The question is this. Which of 14 crystals that contain niobium has a formation energy of -2.502 eV/atom, within 0.090 eV/atom? The formation energy is calculated for one candidate at a time, with PBE in Quantum ESPRESSO 7.5. Each candidate's mean nearest-neighbour distance is available from earlier calculations. These values appear in the table that follows.

| candidate | structure | mean nearest-neighbour distance (Å) |
|---|---|---|
| Nb2WCN2 | Immm | 2.1740 |
| RbKNb2O6 | P4mm | 2.0874 |
| Ta5NbC6 | P-3m1 | 2.2342 |
| Hf3NbN4 | P4/mmm | 2.2240 |
| TaNb2P2C | Cm | 2.3518 |
| Ba2NbInO6 | P4/mmm | 2.1999 |
| Ta2NbCN2 | Amm2 | 2.1075 |
| RbLiNb2Se6 | R32 | 2.6349 |
| NbMo2Ge6 | C222 | 2.6545 |
| ZrTiNbN3 | I4mm | 2.1487 |
| Zr2NbN3 | Immm | 2.2550 |
| Ta2Nb3CN4 | P3m1 | 2.2270 |
| TaNb2Ru3 | P4/mmm | 2.7240 |
| HfNbWC3 | P3m1 | 2.2305 |

For crystals that contain niobium, earlier results indicate that the mean nearest-neighbour distance and the formation energy tend to rise together. This informs which candidate to try.

We begin with Zr2NbN3. The result is -1.508 eV/atom.

This is too high. The next candidate should have a smaller mean nearest-neighbour distance. We take RbKNb2O6, with a mean nearest-neighbour distance of 2.0874 Å. It gives -2.515 eV/atom.

The result matches the target of -2.502 eV/atom. This crystal is the one sought.